Share of In replaced by Al required for a given transverse speed of sound of InAs (zinc blende)

At which share of In replaced by Al does InAs (zinc blende) attain a transverse speed of sound of 2.6 km/s, within 0.1 km/s? The question was addressed by a series of PBEsol calculations in VASP 6.6.1. Runs can be carried out at 25, 50, 75 and 100 % and at no other settings.

At 25 %, the first calculation yielded 2.4 km/s.

The first run was made at the extreme end of the available settings, and its result was too low. Only settings on one side therefore remain, and 50 % was taken next. It gave 2.6 km/s.

This lies within the tolerance, and the search was completed.